The target was a minimum direct gap of 1.05 eV, with a tolerance of 0.10 eV, and the candidates were 11 crystals that contain germanium. Each run used PBEsol+D3 in GPAW and covered a single candidate. All crystal structures had been relaxed beforehand with r2SCAN. The mean atomic mass of each candidate was already known and was listed in the table below.

| candidate | mean atomic mass (u) |
|---|---|
| Hg2Ge2N3Cl3 (R3) | 69.5 |
| GeC (P3m1) | 42.3 |
| Ge3N4 (P31c) | 39.1 |
| Ga8GeSnO16 (P-1) | 38.7 |
| Zn3Si2GeP6 (C2) | 42.6 |
| Sr2MgGe2O7 (P-42_1m) | 38.1 |
| MgCdSiGeO6 (R3) | 33.3 |
| Cs3AuGe4 (Pmmn) | 110.8 |
| GeO2 (P3_121) | 34.9 |
| Mg3ZnGe2O8 (R-3m) | 29.4 |
| Cd2Ge2N3Cl3 (R3) | 51.8 |

Earlier data on crystals that contain germanium showed a higher mean atomic mass mostly paired with a smaller minimum direct gap. The next candidate was chosen with this in mind.

We began with Sr2MgGe2O7 and obtained 3.80 eV. The last value exceeded the target, so Hg2Ge2N3Cl3, with its higher mean atomic mass of 69.5 u, was calculated next, giving 0.34 eV. The value lay below the target, so the search moved to a lower mean atomic mass. For Cd2Ge2N3Cl3, with 51.8 u, the calculation gave 1.02 eV. The result was within the tolerance of the target, which identified this crystal as the one sought.